Screening of crystals that contain phosphorus for a chosen elastic constant C33

The question is which of 13 crystals that contain phosphorus has an elastic constant C33 of 157.7 GPa, within 8.0 GPa. The elastic constant C33 is calculated with PET-MAD-S 1.6 in UPET, one candidate at a time.

Earlier calculations give the mean nearest-neighbour distance for every candidate. The table lists them.

| candidate | mean nearest-neighbour distance (Å) |
|---|---|
| BPO4 (I-4) | 1.475 |
| Na6PN (P-6m2) | 2.626 |
| AlB4As2P3 (R3m) | 2.034 |
| ScAlP2 (P3m1) | 2.422 |
| Al3In3PN5 (P3m1) | 2.000 |
| Ga2PN (P3m1) | 2.066 |
| In4As2PN (R3m) | 2.437 |
| Ca6As3P (R-3m) | 2.916 |
| GaIn4P5 (R3m) | 2.493 |
| Al7InP8 (R3m) | 2.377 |
| Li4CdP2 (R-3m) | 2.491 |
| LaZn3As2P (P-6m2) | 2.426 |
| K2Mg2SbP (P3m1) | 2.904 |

Among crystals that contain phosphorus, a larger mean nearest-neighbour distance mostly goes with a lower elastic constant C33. Earlier results show this. The search uses it as a guide.

Li4CdP2 is calculated first. It gives 109.0 GPa.

Too low. The next pick is Al7InP8, whose mean nearest-neighbour distance is smaller, at 2.377 Å. It gives 158.5 GPa.

This is the crystal looked for. The search concludes.